**Finding the biaxial strain in the (0001) plane that gives ZrHfMoN3 (P3m1) a chosen density**

In this search, the setting that changes is the biaxial strain in the (0001) plane, and the goal is a density of 10.45 g/cm³ for ZrHfMoN3 (P3m1), within 0.03 g/cm³. All runs use LDA in VASP. Only the following settings can be computed: -2.4, -1.2, 0, +1.2 and +2.4 %.

Starting at +1.2 %, the calculation returns 10.32 g/cm³. The value so far is too low. Since stretching a crystal usually lowers its density, the next setting to try is 0 %, on the side this points to. It gives 10.47 g/cm³.

This is close enough to the target of 10.45 g/cm³, so the search stops after two runs. An interpolation between the runs suggests that the value would be exactly 10.45 g/cm³ at about +0.16 %.